Target density among crystals that contain cobalt

Among 15 crystals that contain cobalt, one with a density of 10.141 g/cm³ (tolerance 0.200 g/cm³) is sought. Each candidate is calculated in turn with LDA in SIESTA.

Each candidate's mean atomic mass is known beforehand and given below.

| candidate | mean atomic mass (u) |
|---|---|
| TiCoGe (P-62m) | 59.8 |
| Co3Mo3SiGe2 (P-6) | 70.9 |
| MnCoNi2B4 (Pm) | 34.3 |
| Co2Ni3Si10 (Immm) | 38.3 |
| Nb3Co3Ru5Mo (Pmm2) | 88.1 |
| Co2CuAg3 (P2/m) | 84.2 |
| Al4CoCu (C2/m) | 38.4 |
| Co5Ni2Cu (P3m1) | 59.4 |
| TaCo2Ru (P4/mmm) | 100.0 |
| Al2CoCu (Heusler) | 44.1 |
| Co2PtRuSi4 (Pm) | 65.8 |
| CoPtSi2 (Pmc2_1) | 77.5 |
| HfBe2Co (Heusler) | 63.9 |
| CoNi2PtB4 (Pm) | 51.8 |
| CoSn (P6/mmm) | 88.8 |

The choice is guided by earlier results for crystals that contain cobalt: a higher mean atomic mass mostly means a higher density. For MnCoNi2B4, tried first, the density comes out at 7.508 g/cm³. Too low, hence Co5Ni2Cu, with mean atomic mass 59.4 u, which is higher. It gives 9.757 g/cm³. Linear estimate from the last two results: mean atomic mass about 63.7 u. Closest remaining: HfBe2Co at 63.9 u, result 9.647 g/cm³. HfBe2Co contradicts the rule of thumb, moving away from the target. The mean atomic mass is not all that counts, and the search goes on. Since the value lies below the target, we turn to a crystal with a higher mean atomic mass, namely Co2PtRuSi4 with 65.8 u, and obtain 8.763 g/cm³. Against the rule of thumb, Co2PtRuSi4 lands further from the target. Mean atomic mass alone does not decide, and the search goes on. Since the value was below the target, we chose a crystal with a higher mean atomic mass. The choice was CoPtSi2, at 77.5 u, which gave 10.017 g/cm³. This matches 10.141 g/cm³ within the tolerance, so this crystal is the one looked for.